The question addressed is at which share of Ag replaced by Al the mean nearest-neighbour distance of Ag (fcc) comes to 2.873 Å, within 0.003 Å. It is answered with optB88-vdW calculations in CP2K. Only the settings 0, 25, 50, 75 and 100 % are available for runs.

The initial calculation is performed at 25 % and yields 2.910 Å. This is too high, and one run does not show which way to go, so a second run is made at 75 %. It gives 2.902 Å. Since the target was approached but not reached, the next run is made further on, at 100 %, giving 2.872 Å. With this, 2.873 Å is reached within the tolerance, and no further setting is tried.